Identification of a crystal with a given maximum zone-centre phonon frequency without LO shift from among crystals of space group C2/m

Using MACE-MPA-0+D3(BJ) in MACE, the maximum zone-centre phonon frequency without LO shift is calculated for one candidate after another, in order to find which of 13 crystals of space group C2/m reaches 192.40 cm⁻¹ within 20.00 cm⁻¹.

The mean nearest-neighbour distance of each candidate is known from earlier calculations and is listed below.

| candidate | mean nearest-neighbour distance (Å) |
|---|---|
| Y2Sc2AlN5 | 2.2155 |
| Y2Sc3N5 | 2.2627 |
| WMoTeSe3 | 2.5636 |
| Zr3GeO8 | 1.9956 |
| YScIn2N4 | 2.2930 |
| HfSn2S6 | 2.5578 |
| Bi2Sb2Te5S | 3.0122 |
| Sc2Ge2O7 | 1.8144 |
| LiBiBr4 | 2.7840 |
| LiAsBr4 | 2.6590 |
| Ge3As2P | 2.4035 |
| Mg4ZrTiO8 | 1.9965 |
| Ce3HfO8 | 2.2610 |

The choice is guided by earlier results for crystals of space group C2/m: where the mean nearest-neighbour distance is larger, the maximum zone-centre phonon frequency without LO shift mostly takes a smaller value. The first crystal calculated is Ge3As2P, with a result of 323.30 cm⁻¹. As the value exceeds the target, the next candidate should have a larger mean nearest-neighbour distance. This is WMoTeSe3, at 2.5636 Å, which gives 302.52 cm⁻¹. The value is too high. Taking LiBiBr4 next, whose mean nearest-neighbour distance is 2.7840 Å and thus larger, gives 249.68 cm⁻¹. To lower the result, the search moves to a larger mean nearest-neighbour distance: Bi2Sb2Te5S, with 3.0122 Å, gives 182.27 cm⁻¹. As this agrees with the target value of 192.40 cm⁻¹ within the tolerance, this crystal is the one sought.